Among 10 crystals of three elements, we want one whose Debye temperature comes to 285 K, within 10 K. The calculations use PET-OMat-S in UPET, one candidate at a time. Earlier calculations give us the mean nearest-neighbour distance of every candidate, listed here:

| candidate | structure | mean nearest-neighbour distance (Å) |
|---|---|---|
| TaNbAl6 | C2/m | 2.73 |
| Zn5TeS4 | I-4m2 | 2.40 |
| Nb3Al7Ru2 | Fmmm | 2.74 |
| YNi2Pt3 | Cmmm | 2.62 |
| Ga3B2P5 | R3m | 2.15 |
| Ni2CuSn | Amm2 | 2.57 |
| CdHg5Te6 | Pm | 2.88 |
| Al9Co4Ni2 | R3 | 2.43 |
| LiTaO3 | R3c | 1.96 |
| MnMoP2 | P-3m1 | 2.36 |

We can use a trend seen in earlier results for crystals of three elements. Those with a larger mean nearest-neighbour distance mostly have a lower Debye temperature, which tells us where to look.

The first candidate is CdHg5Te6, which gives 149 K. Too low. So we look for a smaller mean nearest-neighbour distance and choose YNi2Pt3, at 2.62 Å. Its result is 292 K. This crystal matches the target of 285 K, so we are done after two runs.